### Finding the biaxial strain in the (001) plane that gives ZrCuSi2 (P4/nmm) the wanted density

At which biaxial strain in the (001) plane does the density of ZrCuSi2 (P4/nmm) reach 5.66 g/cm³, within 0.01 g/cm³? I ran PBE calculations in the unnamed plane-wave code to find out. The settings we could run are -3, -2, -1 and 0 %. Nothing in between was computed.

Starting at 0 % gives 5.61 g/cm³. The value so far is too low. Since stretching a crystal usually lowers its density, the next run goes to −1 %, which gives 5.66 g/cm³. Good enough. The search ends here, after two runs in total.